**Finding the share of Hf replaced by Sn for a target lattice parameter c in Hf2CN (R-3m)**

Calculations with PBEsol in VASP are used to find a suitable share of Hf replaced by Sn for Hf2CN (R-3m). The target is a lattice parameter c of 16.5533 Å. The tolerance is 0.2000 Å. Runs are possible only at the following settings: 0, 7.14, 12.5 and 25 %.

Run one uses 12.5 %. It yields 15.8388 Å.

This value is too low. A single run does not show which direction raises it. A second run is therefore made at 7.14 %. It gives 15.7986 Å.

The change moved the value away from the target. The next run therefore goes the other way, to 25 %. It gives 17.0480 Å.

Between 12.5 % and 25 % there is no further setting to try. The target of 16.5533 Å falls between their two results, but both miss the tolerance. The best available setting is 25 %, which gives 17.0480 Å. A linear estimate puts the target at roughly 19.9 %.